### La2S2O (Pnma): band gap against share of S replaced by Se

Target: a band gap of 1.926 eV for La2S2O (Pnma), within 0.020 eV. The share of S replaced by Se is varied in PBE runs with Quantum ESPRESSO. Before these calculations, the crystal structures had been relaxed with PBEsol. The only available settings are 0, 12.5, 50, 75 and 100 %.

The search starts at 0 %, which gives 2.085 eV. Because the first run already sits at the end of the available range and its result is too high, the search continues on the one remaining side with 50 %, which yields 1.929 eV. That is close enough to the target of 1.926 eV, and the search stops after two runs.